# Co2Ir (CdI2 type): strain along [0001] under uniaxial stress needed for a given Fermi velocity

Target: a Fermi velocity of 3.15 ×10⁵ m/s (within 0.01 ×10⁵ m/s) for Co2Ir (CdI2 type). The strain along [0001] under uniaxial stress is varied and each setting is calculated with PBEsol in ABINIT 10.8.3. Calculations are available only at -2.4, -1.2, 0, +1.2 and +2.4 %.

Starting at 0 %, the run gives 3.19 ×10⁵ m/s.

Above target, direction unknown: a run at +2.4 % gives 3.11 ×10⁵ m/s.

A straight line through the last two runs reaches the target at about +1.2 %. The nearest available setting, +1.2 %, gives 3.15 ×10⁵ m/s.

The result lies within the tolerance, and the search stops here.